At what pressure does the lattice parameter a of Li7AuO4 (R-3m) come to 5.8552 Å within 0.0200 Å? I determined this with PBE calculations in VASP 6.6.1. The available runs cover 0, 4, 8 and 16 GPa and nothing in between.

Starting at 0 GPa, I obtain 6.0522 Å.

At this point the value was too high, and it is known that pressure usually shortens the lattice parameters. Following that, I tried 4 GPa, which gave 5.9359 Å.

The linear estimate from the last two points is 6.8 GPa. I take 8 GPa as the nearest available setting. It gives 5.8501 Å.

That is within the tolerance, so I ended the search here after three runs.